## Selection from crystals of space group P6_3/mmc by density

Which of 8 crystals of space group P6_3/mmc has a density of 11.06 g/cm³, within 0.60 g/cm³, is examined here with revPBE in VASP, the density being calculated for one candidate at a time.

The table below lists the known mean atomic mass of each candidate.

| candidate | mean atomic mass (u) |
|---|---|
| Zr | 91.22 |
| Tl | 204.38 |
| La | 138.91 |
| Na3Bi | 69.49 |
| Li | 6.94 |
| W | 183.84 |
| Ru | 101.07 |
| Re2C | 128.14 |

Among crystals of space group P6_3/mmc, a higher mean atomic mass has been found in earlier results to go mostly with a higher density, and the selection was guided accordingly. The search is begun with W, giving 18.30 g/cm³. This result is too high, so a crystal with a lower mean atomic mass is taken next: Zr, with a mean atomic mass of 91.22 u. It gives 6.35 g/cm³. From a straight line through the last two points, the target is expected near a mean atomic mass of 127.73 u. Among those remaining, Re2C (128.14 u) is nearest, and its calculation gives 18.06 g/cm³. A straight line through the last two results places the target at a mean atomic mass of about 106.07 u. Of the remaining candidates, Ru comes nearest (101.07 u) and gives 12.01 g/cm³. After four runs, the search was concluded without a match. A mean atomic mass between 91.22 u and 101.07 u is indicated for the sought crystal by the guiding rule and the data collected, but no untried candidate lies within that range. The nearest result was that of Ru, 12.01 g/cm³.